Ta2NbVO10 (Pm): determination of the pressure that yields a specified lattice parameter c

The target is a lattice parameter c of 12.768 Å ± 0.004 Å for Ta2NbVO10 (Pm). The pressure is varied, and each setting is evaluated with PBE in VASP. No settings other than 0, 1.5, 3 and 4.5 GPa are accessible in the calculations.

The first setting tested was 0 GPa, giving 12.793 Å. As the result is too high and pressure usually shortens the lattice parameters, the search was moved accordingly. With 3 GPa, 12.738 Å was obtained. A linear estimate from the last two results places the target near 1.4 GPa. The closest available setting is 1.5 GPa, which gave 12.765 Å. This is within the tolerance of the target, and the search was ended after three runs.